Search for the biaxial strain in the (0001) plane that brings the volume per atom of Zn2HgTe2Se (P3m1) to 27.332 Å³, within 0.060 Å³. The values are calculated with PBEsol in VASP. The set of possible settings is fixed. It consists of -3.6, -2.4, -1.2 and 0 %.

The first run is at 0 %. It gives 28.152 Å³. Because stretching a crystal usually gives it more volume and the current value is too high, the next setting to try is −2.4 %. This yields 27.293 Å³. This lies within the tolerance. The search ends. Exactly 27.332 Å³ lies at roughly −2.29 %, by interpolation between the runs.